For InSb (zinc blende), the share of In replaced by Ga giving a mean nearest-neighbour distance of 2.774 Å (within 0.005 Å) is determined by a series of rev-vdW-DF2 runs in CP2K. Calculations are available for 0, 25, 50, 75 and 100 % only.

The first calculation, at 25 %, results in 2.784 Å.

The value is too high. Since one run does not show which way to go, a second run is made at 50 %, giving 2.758 Å.

No available setting gives a value within the tolerance. The target of 2.774 Å lies between the results for 25 % and 50 %, which are neighbours. Of these, 25 % is closer, at 2.784 Å, and a linear estimate places the target at about 35 %.